Which of 10 crystals of space group I-4 has an effective hole mass of 1.17 mₑ, within 0.05 mₑ? We calculate the effective hole mass with AK13 in VASP, one candidate at a time. The calculations start from crystal structures that r2SCAN has already relaxed. Previous calculations supply the band gap for all candidates, which the table shows.

```
candidate   band gap (eV)
NaCdAgSiS4           3.02
CdCuAgSiS4           1.97
Zn2GePbP4            0.91
Mg2SiGeP4            2.34
MgZnSiGeP4           2.15
BeAg2SnS4            1.93
Zn2SiGeP4            1.91
CdAgAuSiS4           1.89
BeAu2SnS4            0.78
LiCdAgSiS4           3.09
```

Earlier results for crystals of space group I-4 show that those with a larger band gap mostly have a larger effective hole mass. We use this to guide the choice. First we calculate BeAu2SnS4, which gives an effective hole mass of 0.69 mₑ. That is too low, so we turn to a crystal with a larger band gap: CdAgAuSiS4, with 1.89 eV. It gives 1.14 mₑ. So this is the crystal we want. The search takes two runs in total.